Task: find the biaxial strain in the (0001) plane at which MoS2 (P6_3/mmc) has a density of 5.40 g/cm³, give or take 0.02 g/cm³. Each run uses PBE+D3(BJ) in GPAW 26.7.0. Calculations can be run at -4.5, -3, -1.5 and 0 %, and at no other setting.

We start at 0 %. The result is 5.13 g/cm³. So far the value is too low. Since stretching a crystal usually lowers its density, the search moves to -1.5 %. The result is 5.26 g/cm³. A linear estimate from the last two points puts the target near -3.1 %. We run at -3 %, the closest setting on offer, and get 5.40 g/cm³. The target is met, so the search finishes.